For TiAl3 (I4/mmm), we search for the thickness of a film with (100) faces that brings the density of states near the Fermi level to 0.632 states/eV per atom within 0.010 states/eV per atom. Each run is a PBE calculation in Quantum ESPRESSO 7.5. We can run the calculation at 5.8, 7.7, 9.6 and 11.5 Å, and at no other setting.

The first run, at 5.8 Å, gives 0.882 states/eV per atom. Because the first run already sat at the end of the range and came out too high, every remaining setting lies on one side of it. We therefore continued with 9.6 Å and obtained 0.720 states/eV per atom. Still short of the target, though the direction is right. A run at 11.5 Å gives 0.639 states/eV per atom. This is within the tolerance, so the search ends here.